# Biaxial strain in the (0001) plane and the volume per atom of ScAlBi2O6 (R3): locating a target value

The task is to find the biaxial strain in the (0001) plane at which ScAlBi2O6 (R3) has a volume per atom of 13.372 Å³. A deviation of 0.030 Å³ is allowed. Each run is a calculation with PBE, done in VASP 6.6.1. Only the following settings can be computed: 0, +1, +2 and +3 %.

The first run is at 0 %. It gives 12.754 Å³. We have a value that is too low. It is known that stretching a crystal usually gives it more volume. This points to +1 % as the next setting. That run gives 12.948 Å³.

A straight line through the last two runs reaches the target at about +3.2 %. The nearest setting available is +3 %. It gives 13.379 Å³. The run at +3 % gives 13.379 Å³, within the tolerance. The answer is +3 %, found after three runs.